InTe (rock salt): finding the pressure that gives the wanted maximum zone-centre phonon frequency without LO shift

Here we look for a pressure that brings the maximum zone-centre phonon frequency without LO shift of InTe (rock salt) to 97.8 cm⁻¹. The tolerance is 1.0 cm⁻¹. The runs use PBEsol+D3 in GPAW 26.7.0. Only a fixed set of settings can be run: 0, 1, 2 and 4 GPa.

We start at 0 GPa. The result is 92.9 cm⁻¹. The first run sat at one end of the settings, and the value was too low. There is nowhere to go but the other way. So the next run uses 1 GPa, which gives 98.4 cm⁻¹. This is close enough to the target of 97.8 cm⁻¹, and we stop after two runs.